**Finding the pressure at which AlB3As2N2 (Pmm2) reaches a target minimum direct gap**

The question addressed here is which pressure brings the minimum direct gap of AlB3As2N2 (Pmm2) to 0.77 eV, to within 0.02 eV, and it is answered by a series of r2SCAN calculations with GPAW. The structures used here were not relaxed in the present calculations but had previously been relaxed with rev-vdW-DF2. Within the present set of calculations, the setting can take only the values 0, 2, 4 and 6 GPa, and values in between are not accessible.

A first calculation at 6 GPa gives a value of 0.66 eV. The extreme setting used in the first run produced a value that was too low, which leaves only one side of the range open. The run with 4 GPa follows and gives 0.77 eV. This lies within the tolerance around the target of 0.77 eV, so the search ends here after two runs.